Screening crystals of space group P3m1 for a chosen value of the isotopically pure lattice thermal conductivity at 300 K

We have 15 crystals of space group P3m1 and want one with an isotopically pure lattice thermal conductivity at 300 K of 15.36 W/(m K), give or take 2.00 W/(m K). The isotopically pure lattice thermal conductivity at 300 K is obtained from PBEsol calculations in the unnamed plane-wave code, for one candidate after another. The transverse speed of sound of each candidate is known from earlier calculations and is listed below.

```
candidate     transverse speed of sound (km/s)
AlGaInSb3                                  2.2
MgZn3Se4                                   2.2
Zn2Cd2TeS3                                 2.0
Si5Sn                                      3.8
Zn3CdSeS3                                  2.4
GaB2SbAs2                                  3.5
Zn6Te3Se2S                                 2.2
Al6SbAs3P2                                 3.3
Al2Ga4Sb3As3                               2.6
AlGa5As2P4                                 3.3
Cd2HgS3                                    1.7
Ga2SbAs                                    2.5
Si7Ge5                                     4.0
AlGaSbAs                                   2.6
In3SbAsP                                   2.1
```

Earlier results for crystals of space group P3m1 show that those with a higher transverse speed of sound mostly have a higher isotopically pure lattice thermal conductivity at 300 K. This guides the choice of the next candidate.

We start with GaB2SbAs2, whose isotopically pure lattice thermal conductivity at 300 K comes out as 48.06 W/(m K). The value exceeds the target, so we turn to a crystal with a lower transverse speed of sound. For Zn2Cd2TeS3, at 2.0 km/s, the result is 2.05 W/(m K). The linear estimate from the last two results places the target near a transverse speed of sound of 2.4 km/s. The closest remaining candidate is Zn3CdSeS3, at 2.4 km/s, which yields 10.99 W/(m K). The result lies below the target. We therefore move to Al2Ga4Sb3As3, with a higher transverse speed of sound of 2.6 km/s, and obtain 19.82 W/(m K). From a straight line through the last two results, the target should lie at a transverse speed of sound of about 2.5 km/s. Among the remaining crystals, Ga2SbAs is closest with 2.5 km/s. Its result is 15.70 W/(m K). This is the crystal we were looking for, and the search ends here.